**Screening of crystals of space group R3m that contain sulfur for a target minimum direct gap**

Among 12 crystals of space group R3m that contain sulfur, a crystal with a minimum direct gap of 1.216 eV, within 0.060 eV, was sought. The minimum direct gap was calculated for one candidate at a time with r2SCAN in the unnamed plane-wave code.

Earlier calculations give the following values of the mean nearest-neighbour distance for the candidates.

| candidate | mean nearest-neighbour distance (Å) |
|---|---|
| Zn5TeSeS3 | 2.3824 |
| Mg2Zn5Te6S | 2.6091 |
| Al2CS | 2.0301 |
| CdS | 2.5448 |
| GeSnSeS | 2.6703 |
| Zn2TeS | 2.4152 |
| ZnGaAsS | 2.3756 |
| Sn4PbTe2S3 | 2.9223 |
| Cd2SeS | 2.5736 |
| Zn3HgSeS3 | 2.3876 |
| Zn2SeS | 2.3637 |
| Al4CdAs4S | 2.4331 |

Within crystals of space group R3m that contain sulfur, earlier results link a larger mean nearest-neighbour distance to a smaller minimum direct gap in most cases. The candidates were chosen on this basis. The first candidate is Al2CS, with a minimum direct gap of 2.163 eV. Too high. Moving to a larger mean nearest-neighbour distance, the next candidate is Zn2SeS (2.3637 Å), which yields 2.059 eV. Since the value exceeds the target, Mg2Zn5Te6S was taken next because of its larger mean nearest-neighbour distance of 2.6091 Å. The result is 1.178 eV. The result matches the target of 1.216 eV within the tolerance, so this is the crystal sought.